Let's find, for CaGa4O7 (C2/c), the biaxial strain in the (001) plane at which the band gap is 4.255 eV, allowing 0.010 eV either way. The calculations are done with HSE06@PBE in GPAW 26.7.0. For the structures, we used ones already relaxed with PBE, a separate method from the one used here. Here the choice is fixed in advance: a run is possible at -2, -1, 0, +1 and +2 % and at no other setting.

Our first run is at 0 %, and it returns 4.179 eV. The result is too low. To find out which way to go, we need a second point, taken at −2 %, and it comes out at 4.312 eV. Drawing a straight line through these two points, the target falls at roughly −1.1 %. We go to −1 %, the closest setting we can use, and get 4.252 eV. Close enough to 4.255 eV, and the search ends after three runs.